Target density of LiBeAs (P4/nmm) reached through the biaxial strain in the (100) plane

The aim is a density of 3.469 g/cm³ for LiBeAs (P4/nmm), within 0.020 g/cm³. The biaxial strain in the (100) plane required is searched for with r2SCAN+D3(BJ) in GPAW 26.7.0. No settings other than -3, -1.5, 0, +1.5 and +3 % were considered in the runs.

The first calculation, at 0 %, results in 3.556 g/cm³. It is known that stretching a crystal usually lowers its density. As the current value is too high, +3 % is run next and gives 3.367 g/cm³. The target is estimated at about +1.4 % by a straight line through the last two points. A run at +1.5 %, the nearest available setting, gives 3.460 g/cm³. The target is thus met within the tolerance after three runs.